Finding the share of O replaced by S at which CsAlO2 (Fd-3m) reaches a given density

At which share of O replaced by S does the density of CsAlO2 (Fd-3m) reach 3.911 g/cm³, within 0.090 g/cm³? PBE calculations in VASP answer this. Calculations are available only at the following settings: 0, 25, 50, 75 and 100 %.

A first run is made at 50 %. It gives 3.510 g/cm³.

This is too low, and one run does not show which way to go. A second run at 25 % gives 3.961 g/cm³.

With this value inside the tolerance, the search is complete after two runs.

By interpolation, the setting for exactly 3.911 g/cm³ is about 27.8 %.